For La2O3 (P-3m1), I searched for the strain along [11-20] under uniaxial stress that gives a transverse strain of 0.497 % within 0.050 %, using calculations with PET-MAD-S 1.6 in UPET 0.3.1. The settings available to me were -1, -0.5, +0.5 and +1 %, and no others.

My first run, at +1 %, gave -0.426 %. The value so far was too low. Since a crystal that is stretched in one direction usually shrinks across it, I moved to -0.5 %, which gave 0.231 %. A linear estimate from the last two runs put the target at about -1.11 %. I could not use that value exactly, so I ran -1 % instead and obtained 0.475 %. The result is within the tolerance, which ended the search after three runs.

For reference, the table gives each of these runs in the sequence I ran them.

| strain (%) | transverse strain (%) |
|---|---|
| 1 | -0.426 |
| -0.5 | 0.231 |
| -1 | 0.475 |